Calculations with PBEsol in Quantum ESPRESSO 7.5 are carried out at several settings of biaxial strain in the (110) plane in order to determine where the band gap of MgC2 (rutile) reaches 2.36 eV, within 0.01 eV. Calculations are available only at the following settings: -0.8, 0, +0.8 and +1.6 %.

The first run, at 0 %, gives 2.31 eV. The result lies below the target. To establish which way the value moves, a further run is made at -0.8 %. It yields 2.25 eV. The straight line through the two latest results crosses the target at about +0.67 %. Accordingly, the next run is made at +0.8 %, the closest available setting. It gives 2.36 eV. This result is within the tolerance, and the search ends after three runs.